Among 12 crystals that contain sulfur, we look for one with a maximum zone-centre phonon frequency without LO shift of 319.0 cm⁻¹, within 8.0 cm⁻¹. Each candidate is calculated in turn, using PBE+D3(BJ) in the unnamed plane-wave code.

From earlier calculations, the candidates have these values of mean nearest-neighbour distance:

| candidate | structure | mean nearest-neighbour distance (Å) |
|---|---|---|
| Al2Ga2Se3S | P3m1 | 2.42 |
| Al2SeS2 | P-3m1 | 2.27 |
| WMo3S8 | P-6m2 | 2.40 |
| HfSeS | P-3m1 | 2.61 |
| ZrSnS4 | P-3m1 | 2.57 |
| In8TeSe6S | R3m | 2.65 |
| Ga2Cu2Se3S | P3m1 | 2.39 |
| NbWSeS3 | P3m1 | 2.46 |
| InS | P6_3mc | 2.53 |
| GaTlS2 | P-6m2 | 2.48 |
| NbReS4 | P-6m2 | 2.42 |
| Re2Se3S | P-3m1 | 2.48 |

We choose with a rule drawn from earlier results for crystals that contain sulfur: a larger mean nearest-neighbour distance mostly means a lower maximum zone-centre phonon frequency without LO shift.

1. We start with Al2SeS2, whose maximum zone-centre phonon frequency without LO shift comes out as 511.7 cm⁻¹.
2. The result lies above the target. We therefore move to InS, with a larger mean nearest-neighbour distance of 2.53 Å, and obtain 288.2 cm⁻¹.
3. To bring the value up, we pick GaTlS2, whose mean nearest-neighbour distance of 2.48 Å is smaller. This yields 321.0 cm⁻¹.

The search is therefore over: this crystal meets the requirement.